## Finding the share of Ge replaced by Si that gives Ge4Sn (C2/m) a chosen density

We look for the share of Ge replaced by Si at which Ge4Sn (C2/m) has a density of 4.08 g/cm³, within 0.20 g/cm³, using MACE-MPA-0 in MACE. We can run the calculations at 0, 12.5, 50, 87.5 and 100 %, and at no other settings.

Our first run is at 100 %. It yields 3.33 g/cm³. Starting from an extreme setting gave a value that is too low. That leaves settings on one side only, and the next run, with 87.5 %, gives 3.61 g/cm³.

A straight line through the two latest results hits the target at about 67 %. The closest setting is 50 %, with a result of 4.42 g/cm³. Between 50 % and 87.5 % the result crosses the target of 4.08 g/cm³, yet neither setting is close enough. The best we can offer is 50 %, which gives 4.42 g/cm³. Interpolating linearly between the two gives an estimate of about 66 %.